Calculations with PBE in GPAW 26.7.0 were used to find the strain along [1-100] under uniaxial stress at which the volume per atom of Al2Ga2Cu7 (P-6m2) came to 13.858 Å³, to within 0.010 Å³. Runs were available for 0, +1, +2 and +3 %, and only for these.

The first run, at +2 %, gave 13.837 Å³. The result up to this point was too low, and stretching a crystal usually gives it more volume. The search accordingly moved to +3 %, where the value was 13.890 Å³. No setting met the tolerance. The target of 13.858 Å³ lay between the results for the neighbouring settings +2 % and +3 %, but neither was close enough. The closest was +2 %, with 13.837 Å³, and a straight line between the two results reached the target at about +2.4 %.